### Searching among crystals of three elements for a given maximum zone-centre phonon frequency without LO shift

The question is which of 13 crystals of three elements reaches a maximum zone-centre phonon frequency without LO shift of 136.56 cm⁻¹, within 10.00 cm⁻¹. We answer it by calculating one candidate after the other with PET-OMat-S in UPET 0.3.1.

The following table gives the mean atomic mass of all candidates, known before the search begins.

| candidate | structure | mean atomic mass (u) |
|---|---|---|
| MnZnSb2 | P4/nmm | 91 |
| TiTaAg2 | P4/mmm | 111 |
| ZrSi6C7 | I-4m2 | 25 |
| CdPb3S4 | R-3m | 108 |
| CoPd3Ge2 | Amm2 | 87 |
| Nb3ZnNi | I4mm | 81 |
| YZnSi | P-62m | 61 |
| GePb3C2 | P6_3mc | 120 |
| Cd4HgTe5 | Imm2 | 129 |
| CuPdP | P-62m | 67 |
| HfZnPd6 | P4/mmm | 110 |
| Co3Ni3W2 | Pmmm | 90 |
| CoCuSn2 | Pmn2_1 | 90 |

A useful guide comes from earlier results for crystals of three elements. Those with a higher mean atomic mass mostly have a lower maximum zone-centre phonon frequency without LO shift, so we pick candidates with this in mind.

The search opens with HfZnPd6. Its maximum zone-centre phonon frequency without LO shift is 197.84 cm⁻¹.

This is too high, so we turn to a crystal with a higher mean atomic mass: GePb3C2, whose mean atomic mass is 120 u. It gives 450.12 cm⁻¹.

The value for GePb3C2 lies further from the target, which the rule of thumb did not predict. So the mean atomic mass is not all that matters, and we go on. Since we are above the target, we choose a crystal with a higher mean atomic mass. Cd4HgTe5, at 129 u, gives 142.98 cm⁻¹.

This value is within the tolerance, so this crystal is the one we wanted.